## The volume per atom of NbSn2S6 (P-3m1) as a function of pressure: locating the target

For NbSn2S6 (P-3m1), we are looking for the pressure that gives a volume per atom of 19.910 Å³ within 0.100 Å³. Each run is an rVV10 calculation in VASP. For now, the set of settings we can run is limited to 0, 2, 4 and 6 GPa.

First up is the run at 0 GPa, which gives 22.308 Å³. Our current value is too high, and pressure lowers the volume per atom. That tells us which side to search, so the next setting was 2 GPa, giving 21.271 Å³. A linear estimate from the last two runs points to about 4.6 GPa. The nearest available setting is 4 GPa, and it gives 20.546 Å³. From the last two points, a straight line hits the target at roughly 5.8 GPa. The closest setting on offer is 6 GPa, with a result of 19.971 Å³. That result falls inside the tolerance, which completes the search.